**Which of the crystals of three elements has the wanted transverse speed of sound**

Which of 12 crystals of three elements has a transverse speed of sound of 4.27 km/s, within 0.07 km/s? We calculate the transverse speed of sound one candidate at a time with PET-OMat-S in UPET 0.3.1. Each candidate comes with a known mean atomic mass, listed below.

```
candidate  structure  mean atomic mass (u)
Al2NiRh         C2/m                    54
Ni5PdSn2        Pmm2                    80
TaNbN2           P-6                    75
TaNb4C5         C2/m                    61
InAgSn            Cm                   114
Ge2TeS        P4/mmm                    76
Ti2GaFe3    P6_3/mmc                    55
TaVCo2        P4/mmm                    87
Al5Co2Ru3       C2/m                    56
TiCoF6        P4/mmm                    28
Ti2AlW        P4/mmm                    77
Mn2SiO4       spinel                    29
```

Among crystals of three elements, a higher mean atomic mass mostly goes with a lower transverse speed of sound, according to earlier results. This guides our choice of candidates. The search begins with TaNbN2 and obtains 3.97 km/s. Too low, so we turn to a lower mean atomic mass and pick TaNb4C5 (61 u). The result is 4.24 km/s. That matches the target 4.27 km/s within the tolerance, and the search stops at this crystal after two runs.